We want the strain along [11-20] under uniaxial stress at which the density of GaInSeS (R3m) reaches 4.786 g/cm³, within 0.007 g/cm³. r2SCAN+D3(BJ) calculations in GPAW answer this. Our data set gives results at -3, -1.5, 0, +1.5 and +3 % only.

At 0 % the calculation gives 4.847 g/cm³.

Our current result is too high. Because stretching a crystal usually lowers its density, we choose +1.5 % next. That run gives 4.813 g/cm³.

The linear estimate from the last two runs is about +2.7 %. The nearest setting we can use is +3 %. The result is 4.784 g/cm³.

This lies within the tolerance of the target, so the search ends.